Out of 12 crystals of three elements, we want the one with a band gap of 0.508 eV, within 0.100 eV. Calculations use PBEsol+D3(BJ) in GPAW 26.7.0 and treat one candidate at a time. Before the calculations, all structures were relaxed with a different method, PBE.

As a guide we use the mean atomic mass, known for all candidates and listed below.

```json
[
  {"candidate": "AlGa3O6", "structure": "R3", "mean atomic mass (u)": 33},
  {"candidate": "GaBBi2", "structure": "P3m1", "mean atomic mass (u)": 125},
  {"candidate": "SiPbC2", "structure": "R3m", "mean atomic mass (u)": 65},
  {"candidate": "SiGeO4", "structure": "Cmmm", "mean atomic mass (u)": 27},
  {"candidate": "CsSnBr3", "structure": "cubic perovskite", "mean atomic mass (u)": 98},
  {"candidate": "Sr3CdF8", "structure": "Pm-3m", "mean atomic mass (u)": 44},
  {"candidate": "CdAg2Sn", "structure": "P3m1", "mean atomic mass (u)": 112},
  {"candidate": "Mg2Ga2O5", "structure": "P2_1/m", "mean atomic mass (u)": 30},
  {"candidate": "ZnGeAs2", "structure": "I-42d", "mean atomic mass (u)": 72},
  {"candidate": "InAlN2", "structure": "P3m1", "mean atomic mass (u)": 42},
  {"candidate": "MgZnO2", "structure": "Pmn2_1", "mean atomic mass (u)": 30},
  {"candidate": "CsKAu2", "structure": "P4/mmm", "mean atomic mass (u)": 141}
]
```

Earlier results for crystals of three elements show that those with a higher mean atomic mass mostly have a smaller band gap. We use this to decide which candidate to try next.

The first calculation, for CsKAu2, gives 0.158 eV.

The result is below target, so GaBBi2, with a lower mean atomic mass of 125 u, is next. It gives 0.000 eV.

Against the expected trend, GaBBi2 takes us further from the target. The mean atomic mass alone does not decide the outcome, and we go on. With the value too low, the next choice is CsSnBr3, which has a lower mean atomic mass of 98 u and gives 0.580 eV.

That makes it the crystal we set out to find.